# Target degree of spin polarisation near the Fermi level: a search through crystals that contain ruthenium

Calculations with PBE in VASP were run on 15 crystals that contain ruthenium, one at a time, to find one whose degree of spin polarisation near the Fermi level reached 26.69 % within 2.00 %.

The table below records the mean nearest-neighbour distance of the candidates, taken from earlier calculations.

```json
[
  {"candidate": "Co3Ni2Ru", "structure": "P3m1", "mean nearest-neighbour distance (Å)": 2.49},
  {"candidate": "RuBiO3", "structure": "cubic perovskite", "mean nearest-neighbour distance (Å)": 2.16},
  {"candidate": "Al2CuPtRu2", "structure": "P4mm", "mean nearest-neighbour distance (Å)": 2.58},
  {"candidate": "NiCu2Ru", "structure": "P4/mmm", "mean nearest-neighbour distance (Å)": 2.54},
  {"candidate": "La2CuRuSb4", "structure": "P-4m2", "mean nearest-neighbour distance (Å)": 2.95},
  {"candidate": "AlRuO3", "structure": "cubic perovskite", "mean nearest-neighbour distance (Å)": 2.01},
  {"candidate": "TiNbCoRu", "structure": "P4mm", "mean nearest-neighbour distance (Å)": 2.64},
  {"candidate": "Mn3Ru3Ge2", "structure": "Amm2", "mean nearest-neighbour distance (Å)": 2.57},
  {"candidate": "CoRhRu", "structure": "Imm2", "mean nearest-neighbour distance (Å)": 2.58},
  {"candidate": "TaRuC2", "structure": "P4/mmm", "mean nearest-neighbour distance (Å)": 2.20},
  {"candidate": "CoRu2Mo", "structure": "P-6m2", "mean nearest-neighbour distance (Å)": 2.61},
  {"candidate": "CoRu", "structure": "P2/m", "mean nearest-neighbour distance (Å)": 2.54},
  {"candidate": "CoIrRu", "structure": "Imm2", "mean nearest-neighbour distance (Å)": 2.61},
  {"candidate": "TiCoRuW", "structure": "P4mm", "mean nearest-neighbour distance (Å)": 2.58},
  {"candidate": "Co3Cu2Ru", "structure": "P3m1", "mean nearest-neighbour distance (Å)": 2.50}
]
```

The next candidate was chosen using earlier results for crystals that contain ruthenium, in which a larger mean nearest-neighbour distance mostly came with a lower degree of spin polarisation near the Fermi level.

1. Run 1 was on CoRhRu. The degree of spin polarisation near the Fermi level came to 18.74 %.
2. Below target, so the search went to Co3Ni2Ru, whose mean nearest-neighbour distance of 2.49 Å is smaller. Result: 43.90 %.
3. Too high, so a crystal with a larger mean nearest-neighbour distance was taken next: Mn3Ru3Ge2 (mean nearest-neighbour distance 2.57 Å). It gave 12.65 %.
4. The last result was below the target. Next was Co3Cu2Ru, chosen for its smaller mean nearest-neighbour distance of 2.50 Å, and it gave 27.74 %.

That matched the target of 26.69 % within the tolerance, and the search among crystals stopped here.